This section determines the strain along [0001] under uniaxial stress at which the mean nearest-neighbour distance of HfTi2V2N5 (R-3m) reaches 2.1072 Å, within 0.0005 Å. The question is answered by calculations with r2SCAN in VASP. Results can be obtained at -1.6, -0.8, 0, +0.8 and +1.6 %, and at no other settings.

The first run, at 0 %, gives 2.1117 Å. The result so far is too high. The relation that stretching a crystal usually moves its atoms apart determines the side on which the search continues, and the calculation at −1.6 % yields 2.1073 Å. The target is thereby reached within the tolerance, and the search closes after two runs.